Suppose we need the density of W3MoSi6Ge2 (C2/m) to be 9.60 g/cm³, to within 0.02 g/cm³. At which biaxial strain in the (100) plane does that happen? Calculations with PBE in VASP can tell us. Before you choose, check which settings are available. The calculations exist only for -3, -2, -1 and 0 %.

At -2 %, the first run comes out at 9.75 g/cm³. So far the value is too high. Since stretching a crystal usually lowers its density, the next setting should lie on the side this points to, so we try 0 %. It gives 9.44 g/cm³. Next, we draw a straight line through the last two points. It meets the target near -1.0 %, so we run at -1 %, the closest setting, and get 9.59 g/cm³. We are now within the tolerance, which ends the search after three runs.